Which of the crystals that contain aluminium has the wanted elastic constant C11

Which of 15 crystals that contain aluminium has an elastic constant C11 of 346 GPa, within 10 GPa? The elastic constant C11 is calculated with PET-OMat-S in UPET, one candidate at a time.

Values of the formation energy for all candidates, known from earlier calculations, are given here.

```
candidate	structure	formation energy (eV/atom)
Al2Ni3Cu3	P-4m2	-0.345
ScAl2GaN4	P-42m	-1.189
AlSn3N	Pm-3m	0.534
Hf4AlInC2	P-6m2	-0.738
AlIn6As2P5	R3m	-0.257
AlCoCuPt	P4mm	-0.261
AlPd6BBi	P-6	-0.382
Al2In3BN6	P31m	-0.353
BeAl2SiAs4	I-42m	-0.324
AlGa4P4N	R3m	-0.389
La2AlGaNi8	P-6m2	-0.418
Ti2TaAlC2	P6_3/mmc	-0.781
NbAlC2	P-6	0.459
Hf4AlN3	P6_3/mmc	-1.469
Al3CoNiRh	P4mm	-0.764
```

For crystals that contain aluminium, previous results suggest a simple guide: where the formation energy is higher, the elastic constant C11 is mostly lower. The candidates are picked with this in mind.

1. We begin with Hf4AlInC2. Its elastic constant C11 comes out as 266 GPa.
2. The result falls short, and the next choice is ScAl2GaN4, whose formation energy of -1.189 eV/atom is lower. It yields 233 GPa.
3. The rule of thumb fails for ScAl2GaN4, whose result lies further from the target. Something besides the formation energy plays a part, and the search continues. Since the result lies below the target, we turn to a crystal with a lower formation energy. This is Hf4AlN3, at -1.469 eV/atom, and it gives 344 GPa.

This crystal meets the target of 346 GPa, and the search stops after three runs.